The question was which of 9 films with (0001) faces would reach a surface energy of 1.0 J/m², to within 0.1 J/m². To answer it, the surface energy was calculated for one candidate after another with r2SCAN, using GPAW.

The table below lists the mean nearest-neighbour distance of each candidate, taken from earlier calculations.

| candidate | crystal structure | film | mean nearest-neighbour distance (Å) |
|---|---|---|---|
| GaAs(0001) | R-3m | 13.3 Å | 2.457 |
| Li(0001) | hcp | 20.0 Å | 3.029 |
| Ag(0001) | P6_3/mmc | 7.0 Å | 2.884 |
| Bi(0001) | R-3m | 3.9 Å | 3.085 |
| Zr(0001) | P6/mmm | 8.3 Å | 2.980 |
| B(0001) | R-3m | 12.5 Å | 1.715 |
| AgAu2(0001) | CdI2 type | 14.1 Å | 2.903 |
| NbSi2(0001) | P6_222 | 11.0 Å | 2.581 |
| HfC(0001) | P6_3/mmc | 4.6 Å | 2.156 |

Earlier results showed a trend for films with (0001) faces: those with a larger mean nearest-neighbour distance mostly had a lower surface energy. This guided which candidate was tried.

The search began with Li(0001). Its surface energy came out as 0.5 J/m². To bring the value up, a candidate with a smaller mean nearest-neighbour distance was needed. The choice was Ag(0001), at 2.884 Å, and its result was 0.9 J/m². This identified the crystal that had been sought, so no more candidates were checked.